# Screening of crystals that contain aluminium by bulk modulus

Among 9 crystals that contain aluminium, a crystal with a bulk modulus within 4 GPa of 80 GPa is sought. Each candidate is calculated in turn with MACE-MPA-0, using MACE. For each candidate, the formation energy from earlier calculations is given in the table.

| candidate | formation energy (eV/atom) |
|---|---|
| TaAl4W (Imma) | −0.1068 |
| Al4Ge (R-3m) | 0.2967 |
| NbAl2Ru3 (P4/mmm) | −0.6021 |
| YAlInN3 (P3m1) | −0.7426 |
| MgAl7 (P-6m2) | 0.0273 |
| Al8In2SbAs4P5 (Cm) | −0.4394 |
| AlGaIn3As3N2 (Cm) | −0.2082 |
| Al2In4B2SbAs7 (Amm2) | −0.0515 |
| LuAl5 (P6/mmm) | −0.1123 |

Since earlier results for crystals that contain aluminium mostly pair a higher formation energy with a lower bulk modulus, the candidates are chosen accordingly.

We start with YAlInN3, which gives 166 GPa.

This lies above the target. With its higher formation energy of −0.2082 eV/atom, AlGaIn3As3N2 is calculated next and gives 72 GPa.

The result falls short of the target. The next candidate therefore has a lower formation energy: Al8In2SbAs4P5 (−0.4394 eV/atom), which gives 79 GPa.

The crystal matches the target value 80 GPa within the tolerance, which ends the search.